# Finding a target basal-plane Drude plasma energy among crystals that contain hafnium

Which of 13 crystals that contain hafnium has a basal-plane Drude plasma energy of 2.3 eV, within 0.2 eV? The basal-plane Drude plasma energy is calculated for one candidate at a time with PBE in VASP 6.6.1.

Candidates and their volume per atom, from prior calculations:

| candidate | volume per atom (Å³) |
|---|---|
| HfTiGe2 (R-3m) | 18.77 |
| Zr2HfCN2 (I4mm) | 12.29 |
| HfVGe2 (R-3m) | 17.93 |
| HfVWC3 (P3m1) | 10.63 |
| HfTaC2 (P-3m1) | 12.50 |
| HfTaC2 (R-3m) | 11.81 |
| HfTa2C3 (I4/mmm) | 11.61 |
| HfTi2CN2 (I4mm) | 10.62 |
| Hf2TiC2N (I4mm) | 11.58 |
| HfNb2N3 (I4/mmm) | 11.18 |
| HfMo2Si2 (I4/mmm) | 16.43 |
| HfTiC (R3m) | 14.83 |
| HfNbC2 (P-3m1) | 12.62 |

In earlier results for crystals that contain hafnium, the basal-plane Drude plasma energy is mostly lower when the volume per atom is larger. This is used to choose the next candidate.

1. For Zr2HfCN2, the first candidate, the basal-plane Drude plasma energy comes out as 7.0 eV.
2. To bring the value down, HfTiGe2 is taken next, with a larger volume per atom of 18.77 Å³. It gives 2.3 eV.

It matches the target of 2.3 eV. Search complete after two runs.